## Screening crystals of space group C2/m for a target Fermi velocity

Among 14 crystals of space group C2/m, the search looks for one with a Fermi velocity of 5.95 ×10⁵ m/s, within 0.30 ×10⁵ m/s. Each candidate is calculated separately with PBE in VASP. The table below collects the volume per atom of all candidates, as obtained in earlier calculations.

| candidate | volume per atom (Å³) |
|---|---|
| V2H | 9.653 |
| AlSn | 23.315 |
| CoNi2Pd | 12.141 |
| CoIr | 12.809 |
| FePt3 | 14.928 |
| FeNi2Pt | 12.546 |
| Se | 23.206 |
| Al3Ag | 16.854 |
| RhRu | 13.903 |
| FeNi3 | 11.110 |
| In2PdPt | 18.777 |
| S | 20.331 |
| AlCu2Pt | 13.509 |
| InAuS2 | 21.013 |

Among crystals of space group C2/m, a larger volume per atom mostly goes with a higher Fermi velocity, according to earlier results. This guides the choice of candidates. The search starts with S, which gives 4.57 ×10⁵ m/s. To raise the result, the search moves to a larger volume per atom, choosing AlSn (23.315 Å³). Its result is 9.59 ×10⁵ m/s. From the last two results, a linear estimate puts the target at about 21.151 Å³ in volume per atom. Among those left, InAuS2 is nearest at 21.013 Å³, and its result is 5.11 ×10⁵ m/s. The result is too low, so the next candidate has a larger volume per atom: Se, with 23.206 Å³. It gives 5.89 ×10⁵ m/s. The result is close enough to the target, and the search stops at this crystal.